**Finding a crystal with a set density among crystals that contain tantalum**

Which of 11 crystals that contain tantalum reaches a density of 8.30 g/cm³? A deviation of up to 0.20 g/cm³ is accepted. The candidates are calculated one after the other, using r2SCAN in GPAW.

For each candidate, the mean atomic mass is already known. It is given below.

| candidate | structure | mean atomic mass (u) |
|---|---|---|
| TaNi3 | Pmmn | 89.3 |
| TiTa7Al2C6 | P3m1 | 90.0 |
| TaNbAs4 | P2/m | 95.6 |
| BaTaO3 | cubic perovskite | 73.3 |
| Ta2Mo2Si7Ge | Imm2 | 68.6 |
| TaTlO3 | Fd-3m | 86.7 |
| TaBe12 | I4/mmm | 22.2 |
| Ta2CuO6 | P4_2/mnm | 57.9 |
| Ta2NiO6 | Cmmm | 57.4 |
| TaRuO4 | Pmmm | 57.7 |
| Ba2TiTaO6 | P4/mmm | 59.9 |

The choice of candidates relies on earlier results for crystals that contain tantalum. There, the density mostly rises with the mean atomic mass. Those with a higher mean atomic mass mostly have a higher density. The search starts with TaNi3. The calculated density is 12.31 g/cm³. Since the value is too high, TaRuO4 follows. Its mean atomic mass of 57.7 u is lower. The calculation gives 8.56 g/cm³. A linear estimate from the last two results gives a mean atomic mass of about 55.5 u. The closest remaining candidate is Ta2NiO6, with 57.4 u. Its result is 8.41 g/cm³. Its value meets the target of 8.30 g/cm³ within the tolerance. The search stops with this crystal.